Which of 10 crystals that contain nickel has a Young's modulus of 237.1 GPa, within 6.0 GPa? The Young's modulus is calculated with PET-OMat-S in UPET, one candidate at a time. Earlier calculations give the volume per atom for every candidate, as listed below.

| candidate | structure | volume per atom (Å³) |
|---|---|---|
| Mn5Ni2Pt3 | P4/mmm | 13.90 |
| NiPd2IrGe2 | P4/nmm | 15.02 |
| Fe4CoNi5Ru2 | I4mm | 11.67 |
| In3Ni6CuAg2 | P-6m2 | 16.22 |
| Ni6PtRu | Pmm2 | 11.87 |
| CrNiPdPt | Cmmm | 13.43 |
| FeNi3Si8 | Cmmm | 13.08 |
| NiPd3Si2Ge2 | Pm | 15.16 |
| Co3Ni2Cu3 | Pmm2 | 11.16 |
| Co6Ni5Rh | P3m1 | 11.19 |

To choose among the candidates, we use what earlier results for crystals that contain nickel show: a larger volume per atom mostly comes with a lower Young's modulus.

1. For NiPd3Si2Ge2, the first candidate, the calculated Young's modulus is 127.2 GPa.
2. The result falls short, and the next choice is Fe4CoNi5Ru2, whose volume per atom of 11.67 Å³ is smaller. It yields 234.4 GPa.

That is within the tolerance of the target, and this crystal is the one we wanted.